In this example we wanted to know at which share of Ru replaced by Os the formation energy of Ru4GeSn3 (R3) reached -0.111 eV/atom, within 0.020 eV/atom. We answered this with PBEsol calculations in GPAW. We could only run calculations at 0, 25, 50, 75 and 100 %, so we limited the search to these settings.

The first run, at 25 %, gave -0.002 eV/atom. Too high. One run did not tell us the direction, so we made a second one at 50 % and got 0.113 eV/atom. A linear estimate from the last two runs put the target near 1 %. We used 0 %, the closest setting we could take, and obtained -0.114 eV/atom. That was close enough, and the search ended here.

Here are all of the runs from this walkthrough, listed in the order they were made.

```
share replaced (%)	formation energy (eV/atom)
25	-0.002
50	0.113
0	-0.114
```